A screen of crystals that contain iodine by shear modulus

Among 11 crystals that contain iodine, the search looks for one with a shear modulus of 22.93 GPa (within 0.70 GPa). Each candidate is calculated separately with SevenNet-0+D3(BJ) in SevenNet.

The table below lists the volume per atom of each candidate, taken from earlier calculations.

```
candidate	volume per atom (Å³)
CsSnI2Br (Imma)	44.2
ZrHfI8 (P2)	38.3
CsSrI3 (cubic perovskite)	51.6
Sb2SeSI2 (Pmc2_1)	30.1
Ti2IBrN2 (Pmm2)	19.0
SbI3Cl7F (P1)	31.7
SrZrI2O2 (P4mm)	22.6
CsSnI3 (cubic perovskite)	46.7
CsPbI3 (cubic perovskite)	50.0
MgI2 (CdI2 type)	33.6
CdI2 (R-3m)	35.6
```

Within crystals that contain iodine, previous results show an opposite trend between the two properties: as the volume per atom increases, the shear modulus mostly decreases. The next candidate is chosen with this in mind. For the first candidate, SbI3Cl7F, the calculation gives 3.70 GPa. The last result is too low, so a crystal with a smaller volume per atom is next: Ti2IBrN2, whose volume per atom is 19.0 Å³. It gives 24.89 GPa. A linear estimate from the last two results places the target near a volume per atom of 20.2 Å³. The closest remaining candidate is SrZrI2O2, at 22.6 Å³. It gives 23.24 GPa. This is the crystal that was looked for, found after three runs.